Finding the biaxial strain in the (0001) plane for a target volume per atom in CdSn3Se2S2 (R-3m)

Calculations with LDA in Quantum ESPRESSO are used to find a suitable biaxial strain in the (0001) plane for CdSn3Se2S2 (R-3m). The target is a volume per atom of 23.034 Å³. The tolerance is 0.020 Å³. Only the settings -1, -0.5, 0, +0.5 and +1 % are available for runs.

Run one uses +1 %. It yields 23.416 Å³.
The value so far is too high. Since stretching a crystal usually gives it more volume, the next setting is taken from the side this points to. That setting is 0 %. It gives 23.226 Å³.
Fitting a straight line to the last two runs gives an estimate of -1.01 %. The run is made at -1 %, the nearest available setting. The result is 23.038 Å³.
The result matches the target of 23.034 Å³ within the tolerance. No further runs are needed.